# Locating a specified minimum optical phonon frequency among crystals that contain selenium

Which of 8 crystals that contain selenium has a minimum optical phonon frequency of 45.67 cm⁻¹ within 3.00 cm⁻¹? Candidates are calculated one at a time with Stillinger-Weber in LAMMPS 22 Jul 2025. For guidance, the already known mean atomic mass of the candidates is tabulated below.

```
candidate          mean atomic mass (u)
Zn3Hg3Se5S (P3m1)                102.07
Cd2Hg2Te3Se (Pm)                 135.97
Zn2TeSe (R3m)                     84.33
Zn2CdTe2Se (P3m1)                 96.22
Zn4TeSe3 (P-43m)                  78.25
ZnCd3Se4 (P-43m)                  89.81
CdHgSeS (Pmm2)                   106.01
Hg4SeS3 (P3m1)                   122.19
```

Among crystals that contain selenium, mean atomic mass and minimum optical phonon frequency mostly move in opposite directions in earlier results: a higher mean atomic mass goes with a lower minimum optical phonon frequency. The search uses this.

The search starts with CdHgSeS, which gives 90.05 cm⁻¹. Since the value exceeds the target, Cd2Hg2Te3Se is chosen next for its higher mean atomic mass of 135.97 u. Result: 45.07 cm⁻¹. This crystal is the one sought. The search is complete.